Memo: thickness of a hydrogen-capped film with (001) faces needed to reach a target electron affinity for Ge (diamond)

This memo reports a search for the thickness of a hydrogen-capped film with (001) faces at which Ge (diamond) has an electron affinity of 4.02 eV, to within 0.03 eV. All runs use PBE in GPAW. Only the following settings can be checked: 5.8, 8.6, 11.5 and 14.4 Å.

Starting at 8.6 Å yields 3.79 eV. A second point is needed to find the direction, as the value is too low. At 5.8 Å it is 3.47 eV. The last step went the wrong way, so 14.4 Å, on the other side, is next. It gives 4.04 eV. This lies within tolerance of the target of 4.02 eV, and the search ends after three runs.